# Finding a crystal of the required ionisation energy among films with (11-20) faces

We are looking for a crystal with an ionisation energy of 5.0 eV, give or take 0.1 eV, among 12 films with (11-20) faces. Each candidate is calculated in turn with HSE06@PBE, using GPAW. The geometries used here come from an earlier relaxation with PBEsol. Values of band gap already calculated for the candidates:

```
candidate          crystal structure                    film  band gap (eV)
AlBAsN(11-20)                    R3m                   9.8 Å          1.432
ZnTe(11-20)                 wurtzite                   6.4 Å          2.686
Ge2SnTe2Se(11-20)               P3m1                   4.2 Å          0.926
MgCdSeS(11-20)                     –  8 Å, Se at the surface          2.962
Si5Ge(11-20)                    P3m1         7.7 Å, H-capped          1.846
Cd2SeS(11-20)                   P3m1                   8.4 Å          2.575
NaInS2(11-20)                   R-3m                   5.7 Å          2.430
GaInS3(11-20)                    R3c                   9.5 Å          1.917
MgO(11-20)                  wurtzite                   8.3 Å          4.685
Si3Sn(11-20)                     R3m         6.0 Å, H-capped          2.077
GaAs(11-20)                 wurtzite                   4.0 Å          2.412
ZnCdTeSe(11-20)                 P3m1                   4.3 Å          3.216
```

For films with (11-20) faces, earlier data show a higher ionisation energy mostly accompanying a larger band gap. That trend informs which candidate comes next.

1. A first run on ZnCdTeSe(11-20) returns an ionisation energy of 6.3 eV.
2. Too high. Moving to a smaller band gap, we try AlBAsN(11-20) (1.432 eV), which gives 5.1 eV.

That is the one. Two runs in all.